Among 8 crystals that contain sulfur, which has a minimum direct gap of 0.4 eV? We accept a deviation of 0.1 eV. The minimum direct gap comes from PBE calculations in CP2K 2026.2, one candidate at a time. Before these calculations, each structure was relaxed with PBEsol. We already have the mean atomic mass for all candidates. The table lists it.

| candidate | structure | mean atomic mass (u) |
|---|---|---|
| Zn5TeS4 | I-4m2 | 58.27 |
| Mg5SeS4 | R3m | 32.87 |
| Zn2InAgS4 | I-42m | 60.21 |
| WSO6 | P42_12 | 38.99 |
| Pb6SeS5 | C2/m | 123.54 |
| ZnCd2Te2S | P3m1 | 96.24 |
| RuSbS | P2_1/c | 84.96 |
| Na2LiS3 | Amm2 | 24.85 |

Earlier results for crystals that contain sulfur link the two properties: a higher mean atomic mass usually means a smaller minimum direct gap. We use this to choose. Zn2InAgS4 is tried first. Its minimum direct gap is 1.1 eV. The value is too high. Next comes ZnCd2Te2S, whose mean atomic mass is higher, at 96.24 u. It gives 0.3 eV. That matches the target of 0.4 eV. The search ends here.